Search over biaxial strain in its plane for a chosen band gap in GeBiSbTe4 (single layer)

Aim: find the biaxial strain in its plane at which GeBiSbTe4 (single layer) has a band gap of 0.170 eV, within 0.010 eV. Calculations with PBE in Quantum ESPRESSO. Geometries come from an earlier relaxation with PBEsol. The calculations can be done at 0, +1, +2 and +3 % and at no other settings.

At 0 % the first run gives 0.453 eV. The starting setting was the end of the available range, and its value was too high. The search can move in one direction only. Next: +1 %, giving 0.373 eV. A straight line through the last two runs reaches the target at about +3.5 %. Nearest available setting +3 %: 0.168 eV. That meets the target 0.170 eV within tolerance. Search stopped after three runs.